Which of 9 crystals that contain zinc has an effective electron mass of 0.6 mₑ, within 0.1 mₑ? Candidates were calculated one at a time using r2SCAN in VASP 6.6.1. The table below records the minimum direct gap of each candidate, as obtained in earlier calculations.

```
candidate          minimum direct gap (eV)
MgZnCd2Te4 (Pm)                        1.5
ZnCdSi2O6 (R3)                         3.8
Zn6WMoN8 (Pm)                          2.9
CsLiZnF4 (P4/mmm)                      5.9
ZnInAgTe3 (Cm)                         0.5
ZnAgSbO4 (I-4)                         0.9
TiZnBr6 (R-3)                          1.6
Mg4Zn3O7 (C2/m)                        3.7
Zn2GeSnO6 (C2/m)                       2.2
```

Previous results for crystals that contain zinc had shown that a larger minimum direct gap was mostly accompanied by a larger effective electron mass, and the next pick was based on this.

1. ZnCdSi2O6 was calculated first. Its effective electron mass came out at 0.3 mₑ.
2. With the result too low, the search moved to a larger minimum direct gap: CsLiZnF4 (5.9 eV), which gave 0.6 mₑ.

The result met the target of 0.6 mₑ within the tolerance, so this was the crystal being sought.